Calculations with PBEsol in VASP 6.6.1 determine at which biaxial strain in the (001) plane the mean nearest-neighbour distance of CoCuTe4 (P2_1/c) comes to 2.5683 Å within 0.0020 Å. The available settings are limited to -1.5, 0, +1.5 and +3 %.

We start at 0 % and obtain 2.5577 Å. So far the result is too low. From physics, stretching a crystal usually moves its atoms apart. This points to +3 %, and the run gives 2.5742 Å. A straight line through the last two runs reaches the target at about +1.9 %. The nearest available setting is +1.5 %, which gives 2.5682 Å. This satisfies the tolerance, and the search concludes.